The share of Ga replaced by In that gives AlGa2P3 (Imm2) a chosen band gap

Task: find the share of Ga replaced by In at which the band gap of AlGa2P3 (Imm2) reaches 1.16 eV, within 0.03 eV. Calculations with PBE in the unnamed code answer this. Runs are possible only at 0, 25, 50, 75 and 100 %.

Starting at 50 % yields 1.47 eV.

Above target. A second run at 25 % is needed to see the direction, and it gives 1.63 eV.

From the last two runs, a linear estimate gives roughly 98 %. 100 % is the nearest setting on offer, and it yields 1.17 eV.

That is within the tolerance of the target, so the search ends.